### Screening crystals of three elements by their elastic constant C11

Here is our question. Which of 11 crystals of three elements has an elastic constant C11 of 342.9 GPa, within 20.0 GPa? We calculate the elastic constant C11 for one candidate at a time, using r2SCAN in VASP.

Here is a table of the formation energy for all candidates. The values come from earlier calculations.

| candidate | structure | formation energy (eV/atom) |
|---|---|---|
| HfPbO3 | cubic perovskite | -2.83 |
| In3P2N | P3m1 | -0.12 |
| In2HgTe4 | I-42m | -0.41 |
| TiCdN2 | I-42d | -0.89 |
| HfPtSi | half-Heusler | -1.13 |
| MnAg2Sn | Heusler | 0.08 |
| ZrV3C4 | Pm-3m | -0.52 |
| Ge2SiN4 | spinel | -0.38 |
| Al4Sb3P | P-43m | -0.33 |
| CaAs2C | R-3m | 0.10 |
| NbV3C4 | Pm-3m | -0.55 |

Earlier results for crystals of three elements show a trend. Those with a higher formation energy mostly have a lower elastic constant C11. We use this to guide our choice.

We start with In2HgTe4. The calculation gives 39.4 GPa. This falls short of the target. Next we look for a lower formation energy. We take HfPtSi, whose formation energy is -1.13 eV/atom. It yields 251.6 GPa. This result is too low. So we pick a crystal with a lower formation energy. We choose HfPbO3, whose formation energy is -2.83 eV/atom. It gives 363.5 GPa. After three runs, the search has not found the crystal it was looking for. The search rule and the results so far both point to a formation energy between -2.83 eV/atom and -1.13 eV/atom. We checked the remaining candidates against this range. None of them falls inside it. For comparison, the closest result was 363.5 GPa, for HfPbO3.